This section searches for the strain along a shortest lattice vector under uniaxial stress that gives InS (single layer) a maximum zone-centre phonon frequency without LO shift of 289.11 cm⁻¹, with a tolerance of 0.50 cm⁻¹. All runs use PBEsol, as implemented in GPAW. Calculations are available only at 0, +1.5, +3 and +4.5 %.

At 0 %, the first run yields 292.39 cm⁻¹.

With the extreme setting already giving too high a value, only settings in one direction are left to test. Next is +1.5 %, with a result of 289.11 cm⁻¹. With this result inside the tolerance, the search is complete after two runs.